### Finding a crystal with a target density among crystals that contain germanium

In this example we have 15 crystals that contain germanium and want to find one whose density is 10.407 g/cm³, within 0.300 g/cm³. The density is calculated for one candidate at a time, using PET-OMAD-S in UPET. To guide the search, we use the mean atomic mass, which is already known for every candidate and is listed in the following table.

```
candidate                   mean atomic mass (u)
GeSn2C (P-4m2)                              80.5
BaSr2Ge3O9 (P4/mmm)                         45.0
InPd2Ge (Pmn2_1)                           100.1
SiGe5 (I-4m2)                               65.2
Ta2Si3Ge (Amm2)                             86.5
GeO2 (C2/c)                                 34.9
Cu2HgGeTe4 (I-42m)                         113.8
TiGe2O6 (C2)                                32.1
Ge7Sn5 (P3)                                 91.8
Lu2Au2GeSn (P3m1)                          155.9
BaScGeH (P-6m2)                             64.0
GePbSeS (R3m)                               97.7
CsRbGeI5Br (Imm2)                          111.7
Ge5C7 (P3m1)                                37.3
CsGeBr3 (cubic perovskite)                  89.1
```

Earlier results for crystals that contain germanium show that those with a higher mean atomic mass mostly have a higher density as well, and we can use this to guide our choice.

To get started, we calculate BaScGeH and obtain 4.806 g/cm³. This is too low, so we next try a crystal with a higher mean atomic mass: Lu2Au2GeSn, whose mean atomic mass is 155.9 u. It gives 12.420 g/cm³. Since the result is too high, the next candidate should have a lower mean atomic mass. CsRbGeI5Br, at 111.7 u, gives 4.835 g/cm³. To bring the value up toward the target, we pick a crystal with a higher mean atomic mass, namely Cu2HgGeTe4 with 113.8 u. It yields 6.708 g/cm³. This is where the search finishes, and it finishes without finding the crystal we wanted. From what we have learned so far, and following the rule behind the search, its mean atomic mass ought to fall between 113.8 u and 155.9 u. None of the remaining candidates has a mean atomic mass in that interval, so no further runs are needed. For reference, the best result came from Lu2Au2GeSn, at 12.420 g/cm³.